### Search over biaxial strain in the (010) plane for the density of Ti3NbB4 (Pm)

At which biaxial strain in the (010) plane does the density of Ti3NbB4 (Pm) reach 5.566 g/cm³, within 0.010 g/cm³? Calculations with MACE-MPA-0 in MACE answer this. Runs are available only at -3.6, -2.4, -1.2 and 0 %.

The search starts at 0 %, which gives 5.371 g/cm³. It is known that stretching a crystal usually lowers its density. The value so far being too low, −1.2 % was chosen next and gave 5.465 g/cm³. A straight line through the last two runs reaches the target at about −2.5 %. The nearest available setting, −2.4 %, gives 5.560 g/cm³. The target of 5.566 g/cm³ is met within the tolerance, and the search is complete.